At which pressure does the volume per atom of CaOsSeO2 (P4/mmm) reach 14.8 Å³, within 0.1 Å³? Calculations with MACE-MPA-0 in MACE 0.3.16 answer this. No settings other than 0, 3, 6, 9 and 12 GPa are available for runs.

First run at 0 GPa: 16.3 Å³. The value so far is too high. Since pressure lowers the volume per atom, the next run uses 3 GPa, which gives 15.5 Å³. A straight line through the last two runs reaches the target at about 5.6 GPa. The nearest available setting, 6 GPa, gives 15.1 Å³. A linear estimate through the last two results gives about 8.2 GPa. Nearest available is 9 GPa: 14.8 Å³. The result is within the tolerance, and the search stops.